# Tuning the minimum direct gap of LuPO4 (I4_1/amd) by pressure

My aim in this section is to find the pressure at which LuPO4 (I4_1/amd) attains a minimum direct gap of 6.439 eV, to within 0.030 eV. The calculations were done with PBEsol, using GPAW 26.7.0. The available data are limited to the settings 0, 3, 6 and 12 GPa.

At 0 GPa, the starting point, the result is 5.908 eV.

I began at one end of the range of settings, and the result there was too low. All remaining candidates lie on the opposite side, so the second run uses 3 GPa. It gives 6.053 eV.

A straight line through the last two runs reaches the target at about 11.0 GPa. The nearest available setting is 12 GPa, and there I obtain 6.429 eV.

This lies within the tolerance of the target, so I end the search here, after three runs.